Finding a target substitution energy among point defects in crystals that contain platinum

Which of these 9 point defects in crystals that contain platinum reaches a substitution energy of 1.476 eV within 0.070 eV? Running them in turn with PBE in VASP. Earlier calculations give the distance to the site's neighbours of each candidate. They are listed below.

```
candidate	crystal structure	defect	mean distance to neighbours (Å)
TiPtGe	half-Heusler	Co-doped, cell of 24 atoms	2.4679
AlPt3	I4/mcm	Ge-doped, cell of 32 atoms	2.7967
LiPt2Sn	P6_3/mmc	Ni-doped, cell of 32 atoms	3.0521
Li4Ga2PdPt	R3m	Ge-doped, cell of 32 atoms	2.6034
LiMg2Pt	R-3m	Au-doped, +2% biaxial strain in the (111) plane, cell of 32 atoms	2.7967
GaPt	P2_13	Si-doped, cell of 32 atoms	2.5810
PtRhO4	Cmmm	Fe-doped, cell of 24 atoms	1.9137
Pt4SiGe	Cmmm	In-doped, cell of 24 atoms	2.6734
NiPt4Si5	P3m1	Au-doped, cell of 30 atoms	2.6450
```

Among point defects in crystals that contain platinum, earlier results link a larger distance to the site's neighbours to a higher substitution energy in most cases. The choice follows this.

Run 1 is Fe-doped PtRhO4. Its substitution energy comes out at −2.229 eV. This is below the target, so a crystal with a larger distance to the site's neighbours is next: Ge-doped AlPt3, with 2.7967 Å. It gives 1.476 eV. So this crystal meets the target of 1.476 eV. Search finished after two runs.